This section determines the pressure required for Ga4Sb3As (Cm) to reach a lattice parameter c of 7.38 Å within 0.01 Å. All runs were performed in VASP at the r2SCAN level. The runs are restricted to the settings 0, 0.5, 1, 1.5 and 2 GPa.

The first run, at 1.5 GPa, gave 7.31 Å. As the result is too low and pressure usually shortens the lattice parameters, the search was moved accordingly. With 0.5 GPa, 7.35 Å was obtained. A linear estimate from the last two results places the target near −0.25 GPa. The closest available setting is 0 GPa, which gave 7.37 Å. This lies within the tolerance, and the search was completed.